**Search over biaxial strain in the (001) plane for a target mean nearest-neighbour distance in Sn4TeSe2S (Pmm2)**

Sought here is the biaxial strain in the (001) plane that gives Sn4TeSe2S (Pmm2) a mean nearest-neighbour distance of 2.8810 Å within 0.0020 Å. The values come from PBEsol in VASP 6.6.1. Runs are possible only at -2, -1, 0, +1 and +2 %.

With 0 % as the starting point, the value is 2.8933 Å. The value so far is too high. Since stretching a crystal usually moves its atoms apart, the next run moves to -1 %, which gives 2.8845 Å. Right direction, but short of the target. Going on to -2 % gives 2.8758 Å. Between -2 % and -1 % lies the target, 2.8810 Å, but neither of these neighbouring settings comes within the tolerance. -1 % gives the closest result, 2.8845 Å. Interpolating linearly between the two results gives an estimate of about -1.4 %.